**Search over pressure for a given band gap of BaS (rock salt)**

The aim of this series of runs is to find the pressure at which the band gap of BaS (rock salt) reaches 1.808 eV, within 0.010 eV. Each run is a PBEsol calculation in Quantum ESPRESSO. Calculations in this data set can be run only at 0, 1.5, 3 and 6 GPa, and no intermediate settings are available.

The first run, at 0 GPa, gives 2.026 eV. The search began at one end of the settings, where the result turned out too high. Only one direction was left open after that, and the following run, at 1.5 GPa, gave 1.970 eV. Drawing a straight line through the two most recent results puts the target at about 5.8 GPa. The closest setting that can be used is 6 GPa, which gives 1.814 eV. As this lies within the tolerance of the target, the search ended at this point.